The question addressed is at which biaxial strain in the (0001) plane the mean nearest-neighbour distance of InAlN2 (P3m1) reaches 1.981 Å, within 0.001 Å. This is answered by PET-OMat-S calculations in UPET. The choice of setting is confined to -2, -1, 0, +1 and +2 %, as runs cannot be performed anywhere else.

A first run was made at 0 %, giving 1.967 Å. It is known that stretching a crystal usually moves its atoms apart. As the current value is too low, +1 % is chosen for the next run, and a value of 1.974 Å is obtained.

A straight line through the last two runs reaches the target at about +2.0 %. The nearest available setting, +2 %, was run next and gave 1.981 Å. The value is accepted, since it falls within the tolerance of the target. The search ends after three runs.

For reference, the runs are tabulated below in the sequence in which they were performed.

| strain (%) | mean nearest-neighbour distance (Å) |
|---|---|
| 0 | 1.967 |
| 1 | 1.974 |
| 2 | 1.981 |